Finding a target change in volume per atom among iridium-doped crystals

This search goes through 14 iridium-doped crystals to find one with a change in volume per atom of 1.03 % within 0.08 %. Candidates are calculated one by one using PBE in the unnamed code. The table below lists the distance to the site's neighbours of each candidate, taken from earlier calculations.

```
candidate  crystal structure                      defect  mean distance to neighbours (Å)
Cu3Pt             Cu3Au type  Ir-doped, cell of 32 atoms                            2.620
Fe3Co5Pt2             P4/mmm  Ir-doped, cell of 40 atoms                            2.527
AlRh               CsCl type  Ir-doped, cell of 32 atoms                            2.603
FeNi6Pt               P4/mmm  Ir-doped, cell of 32 atoms                            2.558
Fe4Ni3Pt                Cmmm  Ir-doped, cell of 32 atoms                            2.572
PtSi                    Pnma  Ir-doped, cell of 32 atoms                            2.668
PdTe2                   Pa-3  Ir-doped, cell of 24 atoms                            2.686
TaRuSb          half-Heusler  Ir-doped, cell of 24 atoms                            2.705
MnFe6Co               P4/mmm  Ir-doped, cell of 32 atoms                            2.524
Os                       hcp  Ir-doped, cell of 36 atoms                            2.732
Co4NiSi10               C2/m  Ir-doped, cell of 30 atoms                            2.446
Ti2AlPt2P                R3m  Ir-doped, cell of 24 atoms                            2.542
Al5Rh2              P6_3/mmc  Ir-doped, cell of 28 atoms                            2.545
Al3CoNiPt               C2/m  Ir-doped, cell of 24 atoms                            2.735
```

The choice is guided by what earlier results show for iridium-doped crystals: where the distance to the site's neighbours is larger, the change in volume per atom is mostly smaller.

We start with Ir-doped Al3CoNiPt, which gives −0.56 %. To bring the result up, we choose Ir-doped FeNi6Pt, whose distance to the site's neighbours of 2.558 Å is smaller. Its result is −0.24 %. Too low. We pick Ir-doped Co4NiSi10, whose distance to the site's neighbours is smaller at 2.446 Å, and obtain 2.12 %. The last two results give a linear estimate of about 2.498 Å for the distance to the site's neighbours. Of the crystals still left, Ir-doped MnFe6Co is closest at 2.524 Å. Its result is 1.55 %. We are above the target. The next crystal, Ir-doped Al5Rh2, has a larger distance to the site's neighbours (2.545 Å) and gives 0.39 %. From a straight line through the last two results, the target should sit at a distance to the site's neighbours of about 2.533 Å. Ir-doped Fe3Co5Pt2, with 2.527 Å, is the nearest remaining candidate and gives 1.06 %. This is the crystal we were looking for, so the search stops here.